Which pressure gives ZrPCl (P-4m2) a mean nearest-neighbour distance of 2.6143 Å, within 0.0004 Å? Runs with vdW-DF-cx in SIESTA settle it. Calculations can be done at 0, 0.5, 1 and 2 GPa and at no other setting.

First run: 0 GPa, result 2.6161 Å.

The current value is too high. It is known that pressure usually brings the atoms closer together. This points to 0.5 GPa, and the run there gives 2.6141 Å.

The result lies within the tolerance, so no further run is needed.

Interpolation puts the exact value of 2.6143 Å at about 0.450 GPa.